To find out which biaxial strain in the (0001) plane gives Ga5As2P3 (R3m) a minimum direct gap of 0.84 eV, within 0.01 eV, we carry out a series of PBE calculations in Quantum ESPRESSO. Calculations are available only at the following settings: -2.25, -1.5, -0.75 and 0 %.

At 0 %, the first run gives 0.79 eV. The opening run was placed at the edge of the range of settings. Its result fell short of the target, which leaves only the settings on one side to explore. Moving to -1.5 % gives 0.87 eV.

The last two runs, joined by a straight line, suggest about -0.94 %. We therefore try -0.75 %, the nearest available setting, which gives 0.84 eV. This is within the tolerance, so the search ends here after three runs.